### Finding a wanted band gap among crystals of space group Immm that contain nitrogen

Question: which of 9 crystals of space group Immm that contain nitrogen has a band gap of 0.769 eV, within 0.040 eV? The band gap is calculated with LDA in CP2K, one candidate at a time. Relaxation of the structures was done earlier with PBE, not with the method used here.

The mean atomic mass of each candidate is already known:

| candidate | mean atomic mass (u) |
|---|---|
| Sc2AlN3 | 26.5 |
| Y2AlN3 | 41.1 |
| Sc2InN3 | 41.1 |
| Sc2GaN3 | 33.6 |
| ZrTi2N3 | 38.2 |
| Y2InN3 | 55.8 |
| Sc3Al2N5 | 25.9 |
| Ti5CN4 | 30.7 |
| YSc4N5 | 33.9 |

For crystals of space group Immm that contain nitrogen, earlier results suggest that the band gap is mostly larger where the mean atomic mass is higher, so the choice follows the mean atomic mass.

The search starts with Sc3Al2N5, which gives 0.426 eV. The result is too low. Next comes Sc2GaN3, whose mean atomic mass is higher (33.6 u). It gives 0.773 eV. The result meets the target of 0.769 eV, which ends the search with this crystal.